**Finding the biaxial strain in the (0001) plane that gives GaIn5P6 (P3m1) a chosen mean nearest-neighbour distance**

For GaIn5P6 (P3m1), the mean nearest-neighbour distance should reach 2.553 Å, give or take 0.002 Å. The setting varied is the biaxial strain in the (0001) plane, and each run uses PET-OMat-S in UPET. Runs are available only at the following settings: -2, -1, 0, +1 and +2 %.

A first run at +1 % yields 2.542 Å. So far the result is too low. It is known that stretching a crystal usually moves its atoms apart, which points the search toward +2 %. That run gives 2.552 Å. The result lies within the tolerance, and the search is finished.